The search covers 13 films that contain gallium. Target: an ionisation energy of 5.078 eV, within 0.050 eV. Each run is one PBEsol calculation in GPAW 26.7.0 for one candidate. Each candidate's mean nearest-neighbour distance has been calculated before. The values are listed below.

| candidate | crystal structure | film | mean nearest-neighbour distance (Å) |
|---|---|---|---|
| Al4GaAs5(100) | I-4 | 9.0 Å | 2.491 |
| CsGaSe3(010) | P2_1/c | 12.8 Å | 2.632 |
| AgGaS2(110) | I-42d | 8.0 Å | 2.310 |
| GaIn2Sb3(11-20) | P3m1 | 6.8 Å | 2.732 |
| Ga2InAs3(11-20) | P3m1 | 4.1 Å | 2.447 |
| AlGaInAs3(010) | Cm | 8.2 Å | 2.477 |
| AlGa3Sb4(11-20) | P3m1 | 4.3 Å | 2.602 |
| Al2GaAs3(11-20) | P3m1 | 8.0 Å | 2.443 |
| GaInBAs3(11-20) | P3m1 | 3.9 Å | 2.242 |
| Ga5InAs6(010) | Cm | 12.2 Å | 2.465 |
| LiGaSe2(110) | I-42d | 4.2 Å | 2.477 |
| AlGa2As3(11-20) | P3m1 | 10.1 Å | 2.448 |
| GaCuSe2(110) | I-42d | 3.9 Å | 2.349 |

Earlier results for films that contain gallium give a useful rule. A larger mean nearest-neighbour distance mostly comes with a lower ionisation energy. So the mean nearest-neighbour distance guides the choice.

We start with Ga5InAs6(010). The result is 4.943 eV. Since the result is too low, we choose a crystal with a smaller mean nearest-neighbour distance. This is Al2GaAs3(11-20), at 2.443 Å. Its result is 5.266 eV. Too high. We move to a larger mean nearest-neighbour distance and pick AlGa2As3(11-20), whose mean nearest-neighbour distance is 2.448 Å. This gives 5.088 eV. This crystal meets the target of 5.078 eV. The search ends after three runs.